The goal is a band gap of 1.88 eV for Al2GaInN4 (P-6m2), give or take 0.01 eV. The question is what pressure gets there. We use r2SCAN calculations in VASP to find out. Runs were possible at a fixed set of settings only. These were 0, 2, 4, 6 and 8 GPa.

The search begins at 8 GPa, with a result of 2.01 eV. The search began at an extreme setting. The result came out too high. Only settings on one side can bring it down, so 4 GPa is next. The new value is 1.93 eV. A linear estimate from the last two results points to about 1.5 GPa. We run the closest setting, 2 GPa, and get 1.88 eV. That meets the target of 1.88 eV, so the search is over.